Finding the uniaxial strain along x at which BN (P6_3/mmc) has the desired shortest interatomic distance

Calculations with PBEsol, run in the unnamed code, are used to find the uniaxial strain along x that gives BN (P6_3/mmc) a shortest interatomic distance of 1.433 Å within 0.001 Å. Runs may be made at -3, -2.4, -1.8, -1.2, -0.6 and 0 %. No other settings are possible.

At 0 %, the first calculation yields 1.444 Å. As stretching a crystal usually moves its atoms apart, and the present result is too high, the setting −0.6 % lies on the appropriate side. Its run gives 1.438 Å. A linear estimate through the two latest runs gives about −1.10 %. The run at the nearest setting, −1.2 %, yields 1.433 Å. Since this is within the tolerance, the search is closed, having taken three runs in total.